Here the question is at what pressure the lattice parameter a of Si5Ge3Sn2 (R3m) comes to 3.9610 Å within 0.0020 Å, and it is answered by LDA calculations run in CP2K 2026.2. Runs are restricted to 0, 0.5, 1 and 2 GPa.

At 0 GPa, the initial value is 3.9698 Å. So far the result is too high, and pressure usually shortens the lattice parameters. The search therefore moves to 0.5 GPa, where the value is 3.9607 Å. Since this is within the tolerance, no further runs are needed, and the search is complete after two runs. Between the runs, interpolation gives about 0.484 GPa as the setting for exactly 3.9610 Å.